# Finding the share of Zn replaced by Mg that gives ZnSiN2 (Pna2_1) a chosen mean nearest-neighbour distance

The task is to find the share of Zn replaced by Mg at which ZnSiN2 (Pna2_1) has a mean nearest-neighbour distance of 1.8277 Å, to within 0.0006 Å. The calculations use PET-OMAD-S in UPET. Only the following settings are available for runs: 0, 25, 50, 75 and 100 %.

Starting at 0 %, we find 1.8148 Å.

An initial calculation at the limit of the range gave a value below the target. Only settings in one direction are therefore left, and 50 % follows with 1.8212 Å.

Still short of the target, we go on in the same direction to 75 %, which yields 1.8242 Å.

The change was in the right direction but too small. Going further, to 100 %, we find 1.8275 Å.

The value falls within the tolerance, so no further runs are needed. In all, the search took four runs.